Among 12 crystals of space group P4/mmm, a crystal is sought whose elastic constant C33 equals 651 GPa to within 20 GPa. Candidates are calculated one after the other with PET-OMAD-S in UPET. The mean nearest-neighbour distance of each candidate is known from earlier calculations and is listed below.

```
candidate    mean nearest-neighbour distance (Å)
Ti2GaCu                                     2.69
RhRe                                        2.66
K2PtBr4                                     2.70
Zn4HgAs3                                    2.62
Ti2PtW                                      2.70
Rb3I2Br                                     3.67
SnPb3Te3Se                                  3.10
NbWSi4                                      2.62
TaNbCN                                      2.20
Zn2Sn2TeSe3                                 2.84
HfMoN2                                      2.20
CsSn2PCl6                                   2.88
```

The choice is guided by earlier results for crystals of space group P4/mmm, in which those with a larger mean nearest-neighbour distance mostly have a lower elastic constant C33.

For CsSn2PCl6, the first candidate, the calculated elastic constant C33 is 56 GPa.

With the value too low, TaNbCN is chosen next for its smaller mean nearest-neighbour distance of 2.20 Å. Its result is 647 GPa.

The search is complete, since this crystal meets the target, 651 GPa.